Searching crystals of space group Cm for a chosen band gap

The question here is which of 11 crystals of space group Cm has a band gap of 3.148 eV, within 0.100 eV. The band gap is calculated one candidate at a time with rSCAN in VASP 6.6.1. For the relaxation of the crystal structures, r2SCAN was used, a different method from the one behind these values. The mean atomic mass of each candidate is already known and is listed in the table below.

```
candidate  mean atomic mass (u)
Zn5Se2S3                   58.1
YSc4AlN6                   31.6
Hg5Se2S3                  125.7
Cd5Se2S3                   81.6
Al5InN6                    27.8
Pb4Se3S5                  102.2
ZrTi2GeO8                  32.3
Zr2Hf4CS5                  89.1
Pb4Se5S3                  110.0
ScNb2AlO8                  32.1
Ni5Pd3B4                   54.7
```

Among crystals of space group Cm, the band gap has mostly been found to decrease as the mean atomic mass becomes higher in earlier results, so this helped decide which candidate to try next. The first candidate is Zr2Hf4CS5, and its band gap comes out as 0.000 eV. This is too low, so the next candidate has a lower mean atomic mass: Al5InN6, with 27.8 u. It gives 3.184 eV. The search is complete: Al5InN6 gives 3.184 eV, after two runs in total.